This entry tracks a search for the share of Rb replaced by Ag that brings the transverse speed of sound of RbCl (rock salt) to 1.594 km/s, within 0.030 km/s, using PBEsol calculations in Quantum ESPRESSO. Bear in mind that we can only look at 0, 25, 50, 75 and 100 %, since those are the settings for which runs can be done here.

A first calculation at 25 % yields 1.647 km/s. The result lies above the target. To learn which way to move, a second run was made at 0 %, and it gives 1.710 km/s. A straight-line estimate through the last two runs lands at about 46 %. Since 50 % is the nearest available setting, that was run next, giving 1.576 km/s. This is within the tolerance of the target, so the search stops here after three runs.